We searched for the biaxial strain in the (001) plane that brings the volume per atom of CoNiSi4 (P4/mmm) to 12.48 Å³ within 0.02 Å³, using PBEsol in the unnamed code. We can run at -4.5, -3, -1.5 and 0 % and at no other setting.

At 0 %, the starting value is 12.64 Å³. So far the result is too high, and stretching a crystal usually gives it more volume. The search therefore moves to -3 %, with 12.36 Å³. From a straight line through the last two runs, the estimate is -1.7 %. The run at -1.5 %, nearest to it, gives 12.49 Å³. That is within tolerance, so no further run is needed. The search took three runs.